Which of the films with (11-20) faces has the wanted ionisation energy?

In this exercise, the ionisation energy of 14 films with (11-20) faces is calculated one at a time with HSE06 in VASP 6.6.1 until one comes within 0.06 eV of 4.43 eV. Before these calculations, the structures had been relaxed with another method, PBEsol.

Earlier calculations give the band gap of each candidate, listed in the table below.

\begin{tabular}{lrrr}
\hline
candidate & crystal structure & film & band gap (eV) \\
\hline
Sc2CS(11-20) & P3m1 & 5.6 Å & 1.7 \\
Ca6Pb4S5F10(11-20) & – & 10 Å, Pb at the surface & 3.1 \\
PbTe(11-20) & – & 11 Å, Pb at the surface & 0.2 \\
PbS(11-20) & NiAs type & 10.2 Å & 0.2 \\
Hg3Te2Se(11-20) & P3m1 & 6.8 Å & 1.4 \\
Li2BrCl(11-20) & P3m1 & 16.0 Å & 6.5 \\
Mg5Si5Bi2As8(11-20) & – & 10 Å, Bi at the surface & 0.7 \\
Si(11-20) & P6\_3/mmc & 5.7 Å, H-capped & 3.0 \\
CaMgTe2(11-20) & P3m1 & 9.5 Å & 3.3 \\
NaS(11-20) & P6\_3/mmc & 8.9 Å & 2.6 \\
GaCuTeS(11-20) & R3m & 6.0 Å & 1.1 \\
Al2SbP(11-20) & R3m & 8.2 Å & 1.5 \\
Na2YBiS4(11-20) & – & 8 Å, Y at the surface & 3.5 \\
Al2SbAs(11-20) & R3m & 10.5 Å & 1.1 \\
\hline
\end{tabular}

Earlier results for films with (11-20) faces show that those with a larger band gap mostly have a higher ionisation energy, and this guides the choice.

1. First, CaMgTe2(11-20) is calculated, giving 6.01 eV.
2. That is too high, so the next candidate should have a smaller band gap: Mg5Si5Bi2As8(11-20), with 0.7 eV. It gives 4.77 eV.
3. With the value above the target, PbTe(11-20) is chosen for its smaller band gap of 0.2 eV. It yields 4.40 eV.

This crystal matches the target of 4.43 eV within the tolerance, so it is the one we were looking for.